The question addressed was which of 12 crystals that contain selenium would have an effective hole mass of 0.342 mₑ with a tolerance of 0.020 mₑ. Calculations with r2SCAN in the unnamed plane-wave code were performed on one candidate at a time. Earlier calculations had already provided the band gap for each candidate, as shown below.

```
candidate	structure	band gap (eV)
Pb6TeSe5	P3m1	1.160
Mg3Te2Se	P3m1	2.522
AlAgTeSe	I2_12_12_1	1.607
CdPb3Te2Se2	R3m	0.853
Mg5ZnSe6	P4/mmm	1.063
Zn3Cd8HgSe10S2	P1	1.096
Zn3HgSe2S2	P3m1	1.182
ZnHgSe2	Pna2_1	0.512
Y4Cu4SeS3O4	I4mm	1.902
ZnPb2Se2S	I-4m2	0.823
ZrTiSe4	Pmmn	0.344
Pb8Te4Se3S	I4/mmm	0.374
```

For crystals that contain selenium, previous results indicated that the band gap and the effective hole mass mostly rose together, those with a larger band gap having a larger effective hole mass. This informed the selection.

The first candidate was ZrTiSe4, whose effective hole mass came out as 0.253 mₑ. Being too low, the result led to the choice of ZnHgSe2, a crystal with a larger band gap of 0.512 eV, which yielded 0.152 mₑ. The result for ZnHgSe2 moved away from the target, contrary to the rule of thumb, which showed that the band gap was not the only factor. As the value fell short of the target, the next candidate was Zn3Cd8HgSe10S2, whose band gap was larger at 1.096 eV. The result was 0.273 mₑ. A linear estimate based on the last two results gave a band gap of about 1.429 eV. The candidate AlAgTeSe, with 1.607 eV, was closest and resulted in 0.491 mₑ. By a linear estimate from the two latest results, the target corresponds to a band gap of about 1.258 eV. The closest remaining candidate, Zn3HgSe2S2 at 1.182 eV, yielded 0.348 mₑ. The crystal was therefore the one sought, and the search concluded.